The task is to find the pressure at which the volume per atom of LiC (Immm) reaches 10.20 Å³, within 0.08 Å³. r2SCAN calculations in GPAW provide the answer. The available runs cover 0, 2, 4 and 8 GPa and no settings in between.

We start at 0 GPa and obtain 11.77 Å³. The current result is too high, and pressure lowers the volume per atom. The search therefore tries 4 GPa next and obtains 10.84 Å³. A straight line through the last two runs reaches the target at about 6.8 GPa. The nearest available setting is 8 GPa, which gives 10.19 Å³. This lies within the tolerance around the target of 10.20 Å³, so the search stops after three runs.